**Setting pressure so that Tl6SiGeF14 (Cmmm) has the wanted minimum direct gap**

At which pressure does the minimum direct gap of Tl6SiGeF14 (Cmmm) reach 3.46 eV, within 0.01 eV? We answer this with revPBE calculations in GPAW 26.7.0. These calculations start from structures that had already been relaxed with r2SCAN. The settings available for the runs are 0, 1.5, 3, 4.5 and 6 GPa, and no others.

The first run, at 3 GPa, gives 3.50 eV.

That is too high. One run does not show which way to go, so a second run follows at 4.5 GPa. It gives 3.46 eV.

That is within the tolerance, and the search ends after two runs.